**Finding the biaxial strain in the (001) plane that gives Sr2MgWO6 (I4/m) a target volume per atom**

This workflow looks for the biaxial strain in the (001) plane that brings the volume per atom of Sr2MgWO6 (I4/m) to 13.03 Å³, with a tolerance of 0.02 Å³. The calculations use PBE in the unnamed plane-wave code. Only the settings -1, 0, +1 and +2 % can be computed.

The starting point is 0 %, and the result there is 12.71 Å³.
The current result is too low. Since stretching a crystal usually gives it more volume, the next setting is chosen on the side that corrects this, which is +1 %. It gives 12.87 Å³.
A straight line through the last two runs reaches the target at about +2.0 %. The nearest available setting is +2 %, which gives 13.03 Å³.
This result is within the tolerance, so the search ends here.